Runs with SCAN in VASP are used to determine the strain along [0001] under uniaxial stress at which WSi2 (P6_222) has a band gap of 0.37 eV, within 0.01 eV. The settings open to calculation are limited to -1, 0, +1 and +2 %.

At 0 %, the first calculation gives 0.27 eV. The result falls short of the target, and a second point is needed to see which way to go. At +1 % the value is 0.32 eV.

On a linear estimate from the two latest runs, the target lies near +2.0 %. The nearest setting is +2 %, giving 0.37 eV. That is close enough to the target of 0.37 eV, and the search stops after three runs.